The target is a mean nearest-neighbour distance of 2.479 Å for LaFeSi (P4/nmm). A deviation of up to 0.004 Å is acceptable. We change the thickness of a film with (100) faces and calculate with PET-OMat-S in UPET 0.3.1. Only the following settings can be chosen for a run: 4, 8.1, 12.1 and 16.2 Å.

Let us start with 8.1 Å. The result is 2.454 Å. We are too low. A single run cannot show the right direction. The second run, at 12.1 Å, gives 2.477 Å. This value lies within the tolerance. The search ends after two runs.